**The pressure at which NaAgS (Pnma) reaches a given volume per atom**

Goal: the pressure where NaAgS (Pnma)'s volume per atom comes to 18.65 Å³, within 0.10 Å³. Calculations are done with PBE in VASP 6.6.1. The choice of setting is limited to 0, 2, 4 and 8 GPa.

At 8 GPa, the first run gives 17.30 Å³. The current value is too low. Physics tells us that pressure lowers the volume per atom. This points to 4 GPa, which gives 18.27 Å³. Draw a straight line through the last two results. It meets the target near 2.4 GPa. So the next run is at 2 GPa, which gives 18.88 Å³. No available setting hits 18.65 Å³. It lies between the results for 2 GPa and 4 GPa, and both are outside the tolerance. The best is 2 GPa, with 18.88 Å³. A straight line between the two results gives about 2.8 GPa.